At what biaxial strain in the (0001) plane does the volume per atom of Sc3InO6 (R3) reach 11.79 Å³, within 0.02 Å³? Calculations with PBEsol in SIESTA are used to answer this. Only the settings -2, -1, 0, +1 and +2 % may be used for the runs.

At 0 %, the starting point, the result is 11.91 Å³. The search has so far produced a value that is too high. Because stretching a crystal usually gives it more volume, it proceeds to −2 %, where the result is 11.67 Å³.

A linear estimate from the last two results places the target near −1.0 %. The closest setting that can be used is −1 %, which yields 11.79 Å³. With 11.79 Å³ at −1 %, the result is within tolerance, and the search ends after three runs.

The complete sequence of runs is tabulated below.

\begin{tabular}{lr}
\hline
strain (\%) & volume per atom (Å³) \\
\hline
0 & 11.91 \\
-2 & 11.67 \\
-1 & 11.79 \\
\hline
\end{tabular}